# Biaxial strain in the (0001) plane and the minimum direct gap of MgGeN2 (R-3m)

This search looked for the biaxial strain in the (0001) plane that brought the minimum direct gap of MgGeN2 (R-3m) to 4.65 eV, within 0.07 eV, using GLLB-SC calculations in GPAW. Relaxed structures were taken from prior PBEsol calculations. Runs were possible only at -1.5, 0, +1.5 and +3 %.

The first run, at -1.5 %, gave 4.93 eV.

The value from the first run, made at the edge of the available settings, was too high. This left settings on one side only. 0 % came next and gave 4.62 eV.

Since this lay within the tolerance, the search was complete.